## Selecting one of the crystals that contain silver by its elastic constant C11

To find which of 12 crystals that contain silver has an elastic constant C11 of 49.2 GPa within 8.0 GPa, candidates are calculated one at a time with PET-OMat-S in UPET 0.3.1.

Earlier calculations provide the formation energy for all candidates, shown in the table.

```
candidate,formation energy (eV/atom)
AgMo3 (Cu3Au type),0.406
Al2NiAg (R3m),-0.082
ZnAg2GeTe4 (I-4),-0.197
AgS3 (Im-3m),0.331
CdCuAgSnSe4 (I-4),-0.360
AgAu2Sn (P-6m2),-0.055
ScZn3Ag4 (Im-3m),-0.037
Al3NiAg2 (P4/mmm),-0.232
Na3Ag3As2 (R-3m),-0.283
In2Cu3Ag (P3m1),0.188
GaAg (CsCl type),0.072
NiAgIr2 (P3m1),0.225
```

The choice is guided by a trend seen in earlier results for crystals that contain silver: those with a higher formation energy mostly show a higher elastic constant C11.

The search starts with ScZn3Ag4, whose elastic constant C11 comes out as 79.8 GPa.

Since the value is too high, the search turns to a lower formation energy, choosing Al2NiAg (-0.082 eV/atom). It gives 146.9 GPa.

The result for Al2NiAg does not follow the rule of thumb and lies further from the target. Other factors besides the formation energy play a part, and the search goes on. To bring the value down, a crystal with a lower formation energy is chosen: Na3Ag3As2, at -0.283 eV/atom. It gives 51.1 GPa.

With this result the target is met, and the search among the crystals is complete.